Which strain along [110] under uniaxial stress gives VAl3 (I4/mmm) a volume per atom of 14.590 Å³? We accept any result within 0.020 Å³. To find out, we run r2SCAN calculations in VASP 6.6.1. Keep in mind that only a few settings are available. They are 0, +1.5, +3 and +4.5 %.

We begin at 0 %. The first run gives 14.415 Å³. The current value is too low. Here the physics helps, since stretching a crystal usually gives it more volume. The next setting is therefore +3 %. It gives 14.748 Å³. Let us use a straight line through the last two results. It suggests about +1.6 %. The closest setting we can run is +1.5 %. The result there is 14.582 Å³. This result is within the tolerance. No more runs are needed.